## Screening crystals of space group R-3 for a target electronic permittivity

The task is to find a crystal with an electronic permittivity of 4.7 among 13 crystals of space group R-3. A result within 0.1 counts. We run PBEsol in the unnamed plane-wave code, one candidate at a time. Before we start, here is the band gap of each candidate, taken from earlier calculations.

<table>
<tr><th>candidate</th><th>band gap (eV)</th></tr>
<tr><td>La2MgTiO6</td><td>3.269</td></tr>
<tr><td>ZnSnO3</td><td>1.440</td></tr>
<tr><td>NaNbO3</td><td>4.123</td></tr>
<tr><td>ZnGeO3</td><td>2.369</td></tr>
<tr><td>CaTiO3</td><td>3.720</td></tr>
<tr><td>La2CdSiO6</td><td>3.772</td></tr>
<tr><td>ZrZnO3</td><td>3.955</td></tr>
<tr><td>Na2TaNbO6</td><td>2.334</td></tr>
<tr><td>MgHfSe3</td><td>1.141</td></tr>
<tr><td>TiZnO3</td><td>3.071</td></tr>
<tr><td>Ba2ScBiO6</td><td>1.935</td></tr>
<tr><td>Ca2ScBiO6</td><td>2.341</td></tr>
<tr><td>ZnSiO3</td><td>3.901</td></tr>
</table>

We can use a trend seen in crystals of space group R-3. Those with a larger band gap mostly have a lower electronic permittivity.

1. Candidate one is NaNbO3, with a result of 4.0.
2. With the result below the target, the search moved to CaTiO3, whose band gap is smaller at 3.720 eV, and obtained 4.7.

This crystal is the one we were looking for.